Search over biaxial strain in the (110) plane for a set minimum direct gap in CaC2 (I4/mmm)

We want the biaxial strain in the (110) plane that brings the minimum direct gap of CaC2 (I4/mmm) to 4.274 eV, give or take 0.010 eV. Calculations with PBE0, run in PySCF, are used to find it. Before these calculations, all structures were relaxed with PBEsol. We can run at -3.6, -2.4, -1.2 and 0 % and at no other settings.

The first run, at 0 %, gives 4.338 eV. Value too high on the first run, at the limit of the range. With only one side left to try, -1.2 % is the obvious next step. It returns 4.275 eV. Inside the tolerance, so no further runs are needed. Two runs in all.